### The formation energy of crystals that contain zinc and the choice of a suitable crystal

Using PBEsol in Quantum ESPRESSO, the formation energy is calculated for one candidate after another, in order to find which of 12 crystals that contain zinc reaches −1.7022 eV/atom within 0.0800 eV/atom. The table below lists the mean nearest-neighbour distance of each candidate, as obtained in earlier calculations.

| candidate | structure | mean nearest-neighbour distance (Å) |
|---|---|---|
| Mn3Zn2O8 | C2/m | 1.884 |
| Zn2SiO4 | I-42d | 1.735 |
| Zn3GaNi3Sb | Amm2 | 2.504 |
| Zn2Cd2TeSe3 | P3m1 | 2.528 |
| MgZnO2 | P4/mmm | 2.118 |
| Zn3Hg2SeS4 | R3m | 2.367 |
| MgZn3O4 | Pm-3m | 2.127 |
| ZnAu2GeS4 | I-42m | 2.327 |
| VZn6Mo | P4/mmm | 2.652 |
| La2Zn6Ge2Sn | Amm2 | 2.651 |
| Mg3ZnSiSnO8 | R3m | 1.874 |
| LaZnGa | P-6m2 | 2.799 |

Earlier results for crystals that contain zinc show that those with a larger mean nearest-neighbour distance mostly have a higher formation energy. This guides the choice of candidates.

1. For LaZnGa, the first candidate, the calculation gives −0.5147 eV/atom.
2. Since the value is too high, a candidate with a smaller mean nearest-neighbour distance is chosen, namely ZnAu2GeS4 (2.327 Å). The calculation gives −0.2331 eV/atom.
3. Against the rule of thumb, the result for ZnAu2GeS4 lies further from the target. Evidently the mean nearest-neighbour distance does not account for everything, and the search goes on. As the value exceeds the target, the next candidate should have a smaller mean nearest-neighbour distance. This is Zn2SiO4, at 1.735 Å, which gives −2.0853 eV/atom.
4. A straight line through the last two results puts the target at a mean nearest-neighbour distance of about 1.857 Å. Of the crystals left, Mg3ZnSiSnO8 comes nearest, with 1.874 Å. It gives −2.3488 eV/atom.
5. The value for Mg3ZnSiSnO8 departs from the target, contrary to expectation from the mean nearest-neighbour distance. Other factors evidently play a part. The search proceeds. To raise the result, the search moves to a larger mean nearest-neighbour distance: MgZn3O4, with 2.127 Å, gives −1.7231 eV/atom.

The result matches the target of −1.7022 eV/atom within the tolerance, so this crystal is the one looked for, found after five runs.